The biaxial strain in the (100) plane at which the strain normal to the plane of SiGe7 (Pmm2) reaches 1.9 %, within 0.2 %, is sought by calculations with PBEsol in GPAW. The available settings are limited to -3, -1.5, +1.5 and +3 %.

The search is started at +3 %, where -1.4 % is obtained. The value obtained so far is too low. Since a crystal that is stretched in a plane usually gets thinner across it, -1.5 % was run next, and 0.8 % was obtained. A straight line through the last two runs reaches the target at about -3.7 %. The nearest available setting, -3 %, gives 1.8 %. With this, 1.9 % is reached within the tolerance, and no further setting is tried.